At which strain along [001] under uniaxial stress does the Fermi velocity of ZrTa2 (I4/mmm) reach 3.83 ×10⁵ m/s, within 0.01 ×10⁵ m/s? Calculations with PBEsol in VASP answer this question. Runs are restricted to -3, -1.5, 0, +1.5 and +3 %, and no intermediate settings can be computed.

The search begins at −1.5 %, which gives 3.63 ×10⁵ m/s. Too low so far. A single run cannot show the direction, so the next run is at 0 %, which gives 3.71 ×10⁵ m/s. Since the last step did not go far enough, +1.5 % is tried next, giving 3.77 ×10⁵ m/s. A straight line through the last two runs reaches the target at about +3.0 %. The nearest available setting is +3 %, which gives 3.83 ×10⁵ m/s. With this, the search is complete after four runs.

In the table that follows, each run is given in the order in which it was performed.

```
strain (%)  mean Fermi velocity (×10⁵ m/s)
−1.5                                  3.63
0                                     3.71
1.5                                   3.77
3                                     3.83
```